### Finding the share of Sc replaced by Y at which Sc2O3 (Pnma) reaches a target density

We look for the share of Sc replaced by Y at which Sc2O3 (Pnma) has a density of 4.6 g/cm³. A difference of 0.1 g/cm³ is allowed. The runs use MACE-MPA-0 in MACE. The available settings are 0, 25, 50, 87.5 and 100 %. Runs at any other setting are not possible.

We begin with 87.5 % and obtain 5.5 g/cm³. We are above the target. To find the direction, we also run at 100 %. This gives 5.7 g/cm³. The linear estimate from the last two runs is about 31 %. The closest setting we can use is 25 %. There the result is 4.6 g/cm³. This meets the target. The search is over after three runs.